We want to find the pressure at which ScB2 (P6/mmm) has a lattice parameter a of 3.1194 Å, to within 0.0010 Å, using PBEsol calculations in the unnamed code. Calculations are available only at the following settings: 0, 1.5, 3 and 6 GPa.

A first calculation at 0 GPa yields 3.1259 Å. The value so far is too high. Since pressure usually shortens the lattice parameters, the next setting to try is 3 GPa, which gives 3.1122 Å.

The last two runs, joined by a straight line, suggest about 1.4 GPa. We therefore try 1.5 GPa, the nearest available setting, which gives 3.1189 Å. With that, the target is met within the tolerance, and the search ends.